# Selecting from crystals of space group Pm by density

The candidates are 10 crystals of space group Pm. The goal is a density of 7.818 g/cm³, within 0.300 g/cm³. Each candidate is calculated separately with PBEsol in VASP. For all candidates, the mean atomic mass is known in advance. It is listed in the following table.

| candidate | mean atomic mass (u) |
|---|---|
| Mg2Zn5CdO8 | 38.5 |
| NiCu2Ag3Sn2 | 93.4 |
| AlGaO3 | 28.9 |
| Fe3Co4Pd | 63.7 |
| Cu3Ag7Pd2Sn4 | 102.1 |
| MgGaInSnN4 | 47.9 |
| Al2GaInS6 | 43.1 |
| Al2CoCu7 | 55.8 |
| CuAg3Au2Sn2 | 127.3 |
| CoPd4PtGe3 | 99.7 |

The choice of candidates is guided by earlier results for crystals of space group Pm. In these, the density is mostly higher when the mean atomic mass is higher.

The search begins with MgGaInSnN4, which gives a density of 5.849 g/cm³. Since the value is too low, the next crystal needs a higher mean atomic mass. Fe3Co4Pd has a mean atomic mass of 63.7 u. Its calculated value is 9.291 g/cm³. A linear estimate from the last two results points to a mean atomic mass of about 56.9 u. The closest remaining candidate is Al2CoCu7, with 55.8 u. Its result is 7.774 g/cm³. This is the crystal the search was looking for. It was found after three runs.